**Status of the search among crystals of space group P-43m for a wanted Debye temperature**

Among 8 crystals of space group P-43m, I am looking for one with a Debye temperature of 168.55 K, within 9.00 K. I calculate the Debye temperature one candidate at a time with PBEsol+D3(BJ) in VASP. The table below gives the volume per atom of each candidate, as known from earlier calculations.

| candidate | volume per atom (Å³) |
|---|---|
| ZnCd3Te4 | 31.4 |
| Al4AsP3 | 20.5 |
| In4SbAs3 | 28.9 |
| Ga4SbAs3 | 23.4 |
| ZnCd3S4 | 22.6 |
| Al4As3P | 21.7 |
| ZnCd3Se4 | 25.8 |
| Al4SbAs3 | 23.8 |

I used a trend from earlier results for crystals of space group P-43m. Those with a larger volume per atom mostly have a lower Debye temperature.

The first candidate is Al4SbAs3, with a Debye temperature of 348.64 K. Above target, so the next candidate is In4SbAs3, with a larger volume per atom of 28.9 Å³. It gives 217.88 K. Drawing a straight line through the two latest results suggests a volume per atom of roughly 30.8 Å³. The closest remaining crystal is ZnCd3Te4, at 31.4 Å³, which yields 171.41 K. This crystal meets the target of 168.55 K, and I stopped the search here.